Finding the share of Se replaced by S that gives MgSe (wurtzite) a desired density

We ask at which share of Se replaced by S the density of MgSe (wurtzite) reaches 3.307 g/cm³, within 0.060 g/cm³, and answer this with PBEsol calculations in Quantum ESPRESSO. Runs are available at 0, 33.3, 50, 83.3 and 100 % and at no other settings.

Beginning at 50 %, we find 2.731 g/cm³. That falls short of the target. To find out which way the setting should move, we ran a second calculation at 33.3 %, which gives 2.925 g/cm³. Following a straight line through the two most recent runs, we expect the target around 0 %. At 0 %, the nearest available setting, we obtain 3.278 g/cm³. This meets the target: at 0 %, the result is 3.278 g/cm³, after three runs in total.